Which of these 8 point defects in crystals that contain selenium has a maximum gap near the Fermi level of 0.53 eV, within 0.03 eV? The maximum gap near the Fermi level is calculated for one candidate at a time with LAK in VASP 6.6.1.

Here is the distance to the site's neighbours of each candidate, from earlier calculations.

| candidate | crystal structure | defect | mean distance to neighbours (Å) |
|---|---|---|---|
| Li4PbSe2I2 | P4/mmm | 25% S | 2.621 |
| ZrPtSe2S2 | – | 25% I, sheet | 3.221 |
| Pb6SeS5 | C2/m | 16.7% Bi | 2.984 |
| WSeS | – | 25% As, sheet | 2.566 |
| Cd4Se3S | P-43m | Br-doped, cell of 32 atoms | 2.969 |
| ZnCd2SeS2 | Imm2 | 25% In | 2.645 |
| Bi2Sb2Te4SeS | – | Pb-doped, sheet, cell of 20 atoms | 3.254 |
| PbSe | rock salt | 25% Bi | 3.150 |

Earlier results for point defects in crystals that contain selenium show that those with a larger distance to the site's neighbours mostly have a smaller maximum gap near the Fermi level. We use this to choose the next candidate.

For ZrPtSe2S2 with 25% I, the first candidate, the calculation gives 0.33 eV.

The result is too low. We move to Pb6SeS5 with 16.7% Bi, whose distance to the site's neighbours is smaller at 2.984 Å, and get 1.21 eV.

The linear estimate is a distance to the site's neighbours of about 3.167 Å. PbSe with 25% Bi, whose distance to the site's neighbours is 3.150 Å, comes nearest and gives 0.52 eV.

That fits the target of 0.53 eV. The crystal is found after three runs.